For WSi2 (I4/mmm), the question was at which biaxial strain in the (100) plane its maximum zone-centre phonon frequency without LO shift would equal 457 cm⁻¹, to within 2 cm⁻¹. Runs with PET-OMat-S in UPET were made to answer it. Only the settings -2.25, -1.5, -0.75 and 0 % were available for the runs.

At −0.75 %, the first run gave 445 cm⁻¹. The value was too low. Since one run alone did not show which way to go, a second run followed at 0 %, giving 435 cm⁻¹. A straight line through the last two runs reached the target at about −1.65 %. The nearest available setting was −1.5 %, which gave 456 cm⁻¹. Since this fell within the tolerance, the search stopped after three runs.